The goal is a maximum zone-centre phonon frequency without LO shift of 213.29 cm⁻¹, within 20.00 cm⁻¹, and the candidates are 17 crystals that contain lanthanum. Calculations with PET-OMAD-S in UPET are done for one candidate at a time.

The following table gives the mean atomic mass of every candidate. These values are known beforehand.

| candidate | mean atomic mass (u) |
|---|---|
| LaSc2 (cubic Laves) | 76 |
| LiLaSi (P6_3/mmc) | 58 |
| La2Hg3Pt3 (Amm2) | 183 |
| LaSc4InN6 (C2/m) | 43 |
| LaZnPO (P4/nmm) | 63 |
| LaNbO4 (P-4m2) | 49 |
| La2ZnSi (Amm2) | 93 |
| La2ZnAg4Pb (R-3m) | 123 |
| CsKLaAgCl6 (F-43m) | 63 |
| LaAs (rock salt) | 107 |
| LaAuO2 (R-3m) | 92 |
| LaScO3 (P-6m2) | 46 |
| LaSc6AlN8 (C2/m) | 34 |
| LaCdGe (P6_3mc) | 108 |
| LaPO4 (I4_1/amd) | 39 |
| Ba2LaSbS6 (Fm-3m) | 73 |
| LaCl3 (P6_3/m) | 61 |

The selection is guided by a trend seen in earlier results for crystals that contain lanthanum: a higher mean atomic mass mostly comes with a lower maximum zone-centre phonon frequency without LO shift. First, La2ZnAg4Pb is calculated, giving 158.21 cm⁻¹. The result is below the target. We therefore move to a crystal with a lower mean atomic mass, namely LaCdGe (108 u), which gives 214.12 cm⁻¹. That value is close enough to 213.29 cm⁻¹, so this crystal is the one sought, found after two runs.